Problem: which of 11 crystals that contain lead has a mean nearest-neighbour distance of 2.624 Å, within 0.030 Å? The mean nearest-neighbour distance is calculated with BEEF-vdW in VASP 6.6.1, one candidate at a time. For each candidate, the mean atomic mass is already available:

```
candidate,structure,mean atomic mass (u)
Pb2SeS3,Fmm2,98.26
BaHf2PbO6,Imm2,79.75
NbAlPb2O6,Fm-3m,63.03
Cd2Pb2Te3Se,P3m1,137.62
PbS2,I4/mcm,90.44
SrHf2PbO6,Imm2,74.78
Si5Ge6Pb,P3m1,65.28
Pb2Se3S,Fmm2,113.90
MgCdPb2P4,I-4,84.38
Zr5ZnPb3,P6_3/mcm,127.01
CaHf2PbO6,Imm2,70.03
```

Within crystals that contain lead, earlier results show that candidates with a higher mean atomic mass mostly have a larger mean nearest-neighbour distance. The next candidate is chosen accordingly.

The search begins with Zr5ZnPb3, which gives 2.907 Å.

Since the value exceeds the target, we move to a lower mean atomic mass and take Pb2Se3S, whose mean atomic mass is 113.90 u. The result is 2.623 Å.

The result is within the tolerance, so this is the crystal that was looked for.